# Finding the strain along [010] under uniaxial stress that gives YAl2In2N5 (Cm) a target volume per atom

I look for the strain along [010] under uniaxial stress that gives YAl2In2N5 (Cm) a volume per atom of 13.854 Å³, within 0.007 Å³. Method: CHGNet 0.3.0+D3(BJ), run in the chgnet package. I have no settings other than -2, -1, 0, +1 and +2 % to work with.

Starting point 0 %. Result: 13.798 Å³. So far the result is too low. I know that stretching a crystal usually gives it more volume. That points to +1 %, and there I got 13.833 Å³. A straight line through the last two runs reaches the target at about +1.6 %. The nearest setting available is +2 %, which gives 13.858 Å³. That meets the target of 13.854 Å³, and I end the search.